The question for Sr2HfSnO6 (P4/m) is at which strain along [100] under uniaxial stress its mean nearest-neighbour distance reaches 2.1945 Å, within 0.0004 Å. We answer it with PBE calculations in GPAW. We cannot choose the setting freely, because runs are possible only at -0.8, 0, +0.8 and +1.6 %.

At 0 %, the starting point, the result is 2.1918 Å. As stretching a crystal usually moves its atoms apart, and the present value is too low, the search moves towards +0.8 %. With this setting we obtain 2.1945 Å. This agrees with the target within the tolerance, which concludes the search.